Here we look for a biaxial strain in the (0001) plane that brings the band gap of La2MgSiO6 (R-3) to 3.90 eV. The tolerance is 0.02 eV. The runs use AM05 in SIESTA 5.4.2. The geometry of each crystal was relaxed earlier, using HSE06. Pick from -3.6, -2.4, -1.2 and 0 %. Those are the only settings we can run.

Our first setting is 0 %. It gives 3.99 eV. Since the first setting was at the end of the list and gave a value that is too high, the remaining settings all lie on one side. We take -1.2 %. The result is 3.89 eV. This is close enough to the target of 3.90 eV, and we stop after two runs.